# SiGeSn2O8 (Cmmm): mean nearest-neighbour distance against strain along [010] under uniaxial stress

Problem: find the strain along [010] under uniaxial stress for which the mean nearest-neighbour distance of SiGeSn2O8 (Cmmm) equals 1.858 Å within a tolerance of 0.001 Å. Calculations use PBEsol in VASP 6.6.1. Consider only -3, -2, -1 and 0 %, since runs at any other setting are not possible here.

The first run, at −3 %, gives 1.854 Å. The current result is too low. It is known that stretching a crystal usually moves its atoms apart. The search therefore moves to −1 %, which gives 1.862 Å. The line through the two most recent results meets the target at roughly −2.0 %. Rounded to an available setting, this is −2 %, giving 1.860 Å. The search ends without a setting that meets the target 1.858 Å. The results for the neighbouring settings −3 % and −2 % bracket it, yet both lie outside the tolerance. Setting −2 % comes closest, with 1.860 Å. By linear interpolation, the target would be reached at about −2.3 %.